### Picking from crystals of two elements the crystal closest to a target electronic permittivity

Which of these 17 crystals of two elements has an electronic permittivity of 11.93, within 0.20? We find out by calculating one candidate after another with r2SCAN+D4 in the unnamed code.

From earlier calculations, the minimum direct gap of each candidate is already known:

```
candidate    structure  minimum direct gap (eV)
MgSe               R3m                    3.385
CsCl         rock salt                    5.545
AcCl3           P6_3/m                    5.637
In2Te5            I4/m                    1.315
SiSe2           C222_1                    2.311
AgCl         rock salt                    3.625
KCl          rock salt                    5.867
CaF2              Pnnm                    7.623
MgO           wurtzite                    4.249
CaCl2             Pnnm                    6.072
Li3N            P6/mmm                    1.717
BiO2              C2/c                    1.743
ZnO2              Pa-3                    3.042
GaN        zinc blende                    2.236
SiS2            C222_1                    3.097
AlN           P6_3/mmc                    4.098
GaSe              Pnnm                    2.081
```

In earlier results for crystals of two elements, minimum direct gap and electronic permittivity mostly move in opposite directions: a larger minimum direct gap, a lower electronic permittivity. That tells us where to look.

The first crystal calculated is ZnO2. Result: 3.79. The value falls short. A smaller minimum direct gap should help, so In2Te5, at 1.315 eV. It gives 12.03. This crystal meets the condition, and the search ends here.